The goal is a Debye temperature of 437 K, within 10 K, among 11 crystals that contain hafnium. We calculate candidates one by one with MACE-MPA-0 in MACE. Previous calculations supply the volume per atom for all candidates. We list them here.

| candidate | volume per atom (Å³) |
|---|---|
| HfGeN2 (P4/mmm) | 11.9 |
| Hf2SnPb3O9 (P3m1) | 14.5 |
| HfVN2 (P3m1) | 10.3 |
| Hf3MoC4 (Pm-3m) | 12.0 |
| Hf3SnSe8 (P2) | 25.6 |
| Hf2Nb2MoC5 (R-3m) | 11.7 |
| ZrHfTaN3 (P-3m1) | 11.6 |
| ZrHf2TiC2N2 (P4/mmm) | 11.7 |
| HfTaCo4Ge4 (Cmmm) | 14.1 |
| Hf4MoN5 (R-3m) | 11.5 |
| HfWSnC (R3m) | 16.0 |

Among crystals that contain hafnium, a larger volume per atom mostly goes with a lower Debye temperature, according to earlier results. This guides which candidate we try.

We begin with Hf3SnSe8 and obtain a Debye temperature of 189 K. We need a higher result, so we take HfWSnC, with a smaller volume per atom of 16.0 Å³. The calculation gives 294 K. The result is too low. Next comes HfGeN2, whose volume per atom is smaller at 11.9 Å³, and it yields 338 K. This is too low, so we move to a crystal with a smaller volume per atom: HfVN2, with 10.3 Å³. It gives 511 K. Fitting a straight line to the last two results gives about 11.0 Å³ for the volume per atom. The closest candidate left is Hf4MoN5 (11.5 Å³), which yields 437 K. This is the crystal we look for, and no further candidates are needed.